Among 10 crystals with the rock-salt structure, we want the one whose maximum zone-centre phonon frequency without LO shift lies within 3.0 cm⁻¹ of 95.7 cm⁻¹. We calculate the maximum zone-centre phonon frequency without LO shift for one candidate at a time with PET-OMat-S, using UPET 0.3.1. The table below lists the volume per atom of each candidate, taken from earlier calculations.

| candidate | volume per atom (Å³) |
|---|---|
| HgTe | 29.068 |
| LiBr | 20.887 |
| LiI | 27.224 |
| KF | 19.919 |
| SnP | 21.925 |
| LaS | 25.393 |
| LuBi | 30.436 |
| CsCl | 44.385 |
| LaBi | 36.966 |
| TbN | 15.099 |

In earlier results for crystals with the rock-salt structure, candidates with a larger volume per atom mostly showed a lower maximum zone-centre phonon frequency without LO shift. That trend guides the selection here.

Run 1: LaS, giving 251.3 cm⁻¹. That is above the target, so the next candidate should have a larger volume per atom: CsCl, whose volume per atom is 44.385 Å³. It gives 86.5 cm⁻¹. To bring the value up toward the target, we try a smaller volume per atom. LuBi, at 30.436 Å³, gives 100.8 cm⁻¹. A straight line through the last two results suggests a volume per atom near 35.411 Å³. LaBi, at 36.966 Å³, is the nearest remaining candidate and yields 95.7 cm⁻¹. That meets the requirement, and this crystal is the one the search was after. The search took four runs.